Calculations with LDA in CP2K were used to establish the pressure at which MgZnBrN (R3m) attained a lattice parameter a of 3.323 Å, with a tolerance of 0.001 Å. The grid of settings comprised 0, 0.5, 1 and 1.5 GPa only.

A first calculation was made at 1.5 GPa and gave 3.313 Å.

The value obtained so far was too low. Since pressure usually shortens the lattice parameters, the next run used 1 GPa, which gave 3.318 Å.

The straight line through the previous two runs crossed the target at about 0.50 GPa. At 0.5 GPa, the setting nearest to this, the value was 3.323 Å.

With this result inside the tolerance, the search ended.